Which of the crystals that contain oxygen has the wanted onset of strong absorption

Among 8 crystals that contain oxygen, we look for an onset of strong absorption of 3.9 eV within 0.1 eV. Candidates are run one after another, with r2SCAN+rVV10 in VASP. The relaxed structures come from r2SCAN.

We already have the minimum direct gap of every candidate from earlier calculations. The table shows them.

```
candidate         structure  minimum direct gap (eV)
HfSnPb2O6            P4/mmm                      3.0
HfPbO3     cubic perovskite                      2.9
CaNbVO6                  Cm                      2.9
LaSO                   Cmce                      2.4
PbZrO3     cubic perovskite                      2.8
Bi2TeO6                Cmce                      2.0
PbTiO3     cubic perovskite                      1.9
SnPbO3     cubic perovskite                      3.2
```

In crystals that contain oxygen, a higher onset of strong absorption mostly goes with a larger minimum direct gap, according to earlier results. This guides the search. For HfPbO3, the first candidate, the onset of strong absorption is 3.6 eV. Since the result is too low, the next candidate has a larger minimum direct gap: SnPbO3, at 3.2 eV, giving 3.9 eV. This crystal is the one we were looking for.